To find the pressure at which the maximum zone-centre phonon frequency without LO shift of YB2 (P6/mmm) comes to 618.1 cm⁻¹ (within 3.0 cm⁻¹), I did a series of PET-OMAD-S calculations with UPET 0.3.1. Runs are possible at 0, 4, 8 and 12 GPa and at no setting in between.

The first run, at 12 GPa, gave 688.2 cm⁻¹. After the first result came back too high at an end of the range, the search could only go one way. 8 GPa was next in line and returned 662.6 cm⁻¹.

A linear estimate from the last two runs gives about 1.0 GPa. Running at 0 GPa, the nearest setting available, gave 619.0 cm⁻¹. Since that falls inside the tolerance, no further runs were needed. In total it took three runs.